Aim: find the biaxial strain in the (001) plane at which BN (zinc blende) has a density of 3.337 g/cm³, within 0.010 g/cm³. The runs use MACE-MPA-0 in MACE 0.3.16. We can run at -2, -1, 0, +1 and +2 % and at no other settings.

First run at 0 %: 3.432 g/cm³.

Current result too high. Physically, stretching a crystal usually lowers its density. That points towards +1 %, which returns 3.383 g/cm³.

By a linear estimate the target sits at about +1.9 %, so the next run is at the nearest available setting, +2 %. Result: 3.339 g/cm³.

That is within the tolerance of the target, so the search stops here after three runs.